Pressure required for a chosen mean nearest-neighbour distance in LuAuSn (half-Heusler)

Using SIESTA at the PBEsol level, we searched for the pressure giving LuAuSn (half-Heusler) a mean nearest-neighbour distance of 2.832 Å, within 0.001 Å. We can carry out calculations at 0, 1, 2 and 3 GPa, and at no other settings.

The first run, at 3 GPa, gives 2.814 Å.

At this stage the value is too low. Given that pressure usually brings the atoms closer together, the next setting is 1 GPa, at 2.832 Å.

That is within the tolerance of the target, so the search stops here.